## Adjustment of biaxial strain in the (100) plane to meet a density specification for WSnO4 (Pnna)

This memo reports a search for the biaxial strain in the (100) plane at which WSnO4 (Pnna) has a density of 7.563 g/cm³, to within 0.020 g/cm³. All runs use PBEsol in VASP 6.6.1. Only the following settings can be checked: -1, 0, +1 and +2 %.

At 0 %, the starting point, the result is 7.459 g/cm³.

The value so far is too low. Since stretching a crystal usually lowers its density, the next run moves to -1 %, which gives 7.565 g/cm³.

The result meets the target (7.563 g/cm³) within tolerance. Search complete.

Between the runs, interpolation puts exactly 7.563 g/cm³ at about -0.98 %.